Among 13 crystals of space group R-3m, we look for a maximum zone-centre phonon frequency without LO shift of 186 cm⁻¹, allowing 20 cm⁻¹. Candidates are calculated one after another with PET-OMAD-S in UPET. Earlier calculations give the bulk modulus of each candidate, listed below.

```
candidate,bulk modulus (GPa)
Mg3ZnGe2O8,171.0
Al4CuPt,107.0
Rh2W2C,285.9
V2AlC,161.7
TaBiS2,95.3
YOF,137.1
Zn3In2,51.0
YSc3P4,91.1
CsYTe2,28.2
TaNbAs2,159.7
KLaTe2,25.1
LiYSe2,42.7
YCuO2,123.8
```

In earlier results for crystals of space group R-3m, candidates with a higher bulk modulus were mostly those with a higher maximum zone-centre phonon frequency without LO shift. This informs which one we try next. V2AlC comes first, and its maximum zone-centre phonon frequency without LO shift is 721 cm⁻¹. To bring the value down, the search moves to a lower bulk modulus and takes KLaTe2 (25.1 GPa), which gives 130 cm⁻¹. The last two results point, on a straight line, to a bulk modulus of about 38.0 GPa. The nearest remaining crystal is LiYSe2, with 42.7 GPa, giving 277 cm⁻¹. Drawing a straight line through the latest two results gives a bulk modulus of about 31.8 GPa. We calculate CsYTe2 (28.2 GPa) and obtain 176 cm⁻¹. This is the crystal we were after, which completes the search.